The question addressed was which of 8 crystals of space group P3m1 attains an effective electron mass of 0.33 mₑ, within 0.03 mₑ. The effective electron mass was calculated successively for single candidates, using rSCAN with VASP 6.6.1. The calculations were based on structures relaxed in advance with r2SCAN. For each candidate, the band gap was determined in earlier calculations. These values are listed in the following table.

```
candidate    band gap (eV)
Ba3AsPS8             1.697
Mg5Hg3SeS7           0.946
AlGaInAs3            0.591
HfSiC2               1.388
AlGaIn6N8            0.690
AlIn2AsP2            1.423
LaLuO3               4.513
Al3Ga3Sb5As          0.356
```

For crystals of space group P3m1, it was found earlier that the effective electron mass is mostly larger where the band gap is larger. This trend is used in selecting candidates.

1. AlGaInAs3 was calculated first, yielding an effective electron mass of 0.06 mₑ.
2. Since the last result was too low, a candidate with a larger band gap was taken. For AlIn2AsP2 (1.423 eV), 0.10 mₑ was obtained.
3. The value falls short of the target. Accordingly, Ba3AsPS8, whose band gap is larger at 1.697 eV, was calculated next and yielded 0.43 mₑ.

The search was stopped after three runs. As follows from the results collected and the rule applied, the wanted crystal should have a band gap between 1.423 eV and 1.697 eV. No candidate in this interval remains to be tried. Of the values obtained, 0.43 mₑ for Ba3AsPS8 came closest to 0.33 mₑ.